**Selection by minimum direct gap among crystals that contain calcium**

Target for this search: a minimum direct gap of 8.0 eV, within 0.1 eV, among 15 crystals that contain calcium. The candidates are calculated one by one with PBE in FLEUR. The crystal structures were relaxed beforehand with LDA. As a guide, the mean atomic mass of each candidate is tabulated below.

| candidate | mean atomic mass (u) |
|---|---|
| Ca5ZnO6 (P-3m1) | 30.1 |
| CaHfO3 (cubic perovskite) | 53.3 |
| Ca2TaAlO6 (I4/m) | 38.4 |
| Ca4SiIBr3 (P-43m) | 61.7 |
| CaMg4O5 (Immm) | 21.7 |
| CaZnO2 (P3m1) | 34.4 |
| CaO (rock salt) | 28.0 |
| CaZr2PbO6 (Pmm2) | 52.6 |
| SrCaS2 (R-3m) | 48.0 |
| BaCaZr2O6 (Pm) | 45.6 |
| CaBe2As2 (P-3m1) | 41.6 |
| CaF2 (fluorite) | 26.0 |
| Ca2ZrPbO6 (P4/mmm) | 47.5 |
| SrCaO2 (R-3m) | 39.9 |
| CaSnO3 (cubic perovskite) | 41.4 |

Previous results for crystals that contain calcium point to an opposing tendency, namely that a higher mean atomic mass mostly accompanies a smaller minimum direct gap. This informs the choice.

1. The search began with CaSnO3. Its minimum direct gap came out as 3.2 eV.
2. The value lies below the target. The next calculation was for CaF2, which has a lower mean atomic mass (26.0 u), and the result was 8.0 eV.

The result matches the target of 8.0 eV, so this is the crystal that was looked for. The search took two runs.